### Screening crystals of space group I-4 for a target effective hole mass

We searched among 11 crystals of space group I-4 for one with an effective hole mass of 0.304 mₑ, within 0.030 mₑ, calculating the effective hole mass with PBEsol in SIESTA for one candidate at a time.

For each candidate, the minimum direct gap obtained in earlier calculations is given in the table below.

| candidate | minimum direct gap (eV) |
|---|---|
| InPS4 | 2.2 |
| LiH2N | 3.4 |
| NbAsS4 | 0.5 |
| ScPS4 | 1.5 |
| AlInCu2Se4 | 0.4 |
| TiSnS4 | 1.1 |
| GaInCdSe4 | 1.0 |
| LaPS4 | 1.9 |
| NbSbS4 | 0.6 |
| AlIn4SbP4 | 0.9 |
| YPS4 | 2.1 |

The choice of candidates was guided by earlier results for crystals of space group I-4, in which a larger minimum direct gap mostly goes together with a larger effective hole mass.

We began with LaPS4, for which the calculation yields 0.820 mₑ. As the value lies above the target, the search continued with ScPS4, which has a smaller minimum direct gap of 1.5 eV and gives 0.816 mₑ. This is above the target, so we turned to a crystal with a smaller minimum direct gap, namely TiSnS4 (1.1 eV), which gives 0.734 mₑ. The value exceeds the target, and we therefore selected AlIn4SbP4, whose minimum direct gap of 0.9 eV is smaller. Its calculation gives 0.160 mₑ. A straight line through the last two results puts the target at a minimum direct gap of about 1.0 eV. Of the candidates left, GaInCdSe4 comes nearest, with 1.0 eV. It gives 0.240 mₑ. Taken together with the rule that guided the search, the results so far place the desired crystal at a minimum direct gap between 1.0 eV and 1.1 eV. None of the candidates that remain untried falls within this interval, so the search ends here without a match. The closest value obtained was that of GaInCdSe4, at 0.240 mₑ.